# Crystals that contain aluminium with a target density: a computational search

The aim is to find, among 12 crystals that contain aluminium, a crystal whose density equals 3.402 g/cm³ to within 0.070 g/cm³. Candidates are evaluated successively by PET-OMat-S+D3(BJ) calculations with UPET 0.3.1. The mean atomic mass of each candidate, already known, is listed below.

| candidate | mean atomic mass (u) |
|---|---|
| AlIn2N3 (R3) | 50 |
| YScAl2N4 (P4mm) | 30 |
| AlGa2In3Se4S2 (Cm) | 74 |
| AlInSeS (P3m1) | 63 |
| AlGa3Te2Se2 (Cm) | 81 |
| AlGa2In3As6 (P1) | 80 |
| Al2In2SbAsP2 (Pm) | 68 |
| AlOF (Pmmn) | 21 |
| Al2Ga4As3P3 (P3m1) | 54 |
| AlBN2 (P-6m2) | 16 |
| InAlSb2 (R3m) | 96 |
| Al2O3 (R-3) | 20 |

Within crystals that contain aluminium, a higher mean atomic mass has mostly been found together with a higher density in previous results, and this observation informs which candidate is examined next.

The first candidate is AlIn2N3, with a calculated density of 6.000 g/cm³. This result is too high, so a crystal with a lower mean atomic mass is chosen next: AlBN2, with a mean atomic mass of 16 u. It gives 2.184 g/cm³. A straight line through the last two results places the target at a mean atomic mass of about 27 u. Among the remaining candidates, YScAl2N4 (30 u) comes closest and gives 4.641 g/cm³. From a straight line through the last two results, a mean atomic mass of about 23 u is expected to meet the target. The remaining candidate nearest to this is AlOF, at 21 u, giving 3.374 g/cm³. This crystal is therefore the one sought, and the search ends after four runs.